## Matching a target maximum zone-centre phonon frequency without LO shift within crystals that contain silicon

Among 11 crystals that contain silicon, one with a maximum zone-centre phonon frequency without LO shift of 719.2 cm⁻¹ is sought. The tolerance is 10.0 cm⁻¹. Calculations use PET-OMat-S in UPET and cover one candidate per run. For each candidate, the mean nearest-neighbour distance was calculated earlier. The table below collects these values.

| candidate | mean nearest-neighbour distance (Å) |
|---|---|
| Nb3Si (Cu3Au type) | 2.889 |
| HfSi5Ge3C3 (Pm) | 2.066 |
| TiNi6SiGe5 (P-6m2) | 2.430 |
| TiNi2PtSi8 (Cmmm) | 2.388 |
| CoRu3Si3Ge (Pm) | 2.401 |
| HfWSi (Ima2) | 2.613 |
| HfSi2Ge2C (Imm2) | 2.193 |
| Ti2Co2SiGe (P-6m2) | 2.494 |
| TiPdPt2Si4 (Pm) | 2.482 |
| Si3Ge3Sn2 (Cm) | 2.489 |
| TaNbSi2 (Pmmm) | 2.602 |

Earlier results cover crystals that contain silicon. Within this group, the maximum zone-centre phonon frequency without LO shift is mostly lower when the mean nearest-neighbour distance is larger. This trend guides the next choice.

First, HfSi5Ge3C3 is tried. Its maximum zone-centre phonon frequency without LO shift is 811.2 cm⁻¹.

Since the value is too high, HfSi2Ge2C follows. Its mean nearest-neighbour distance of 2.193 Å is larger. The calculation gives 715.9 cm⁻¹.

This crystal is the one sought. The search ends after two runs.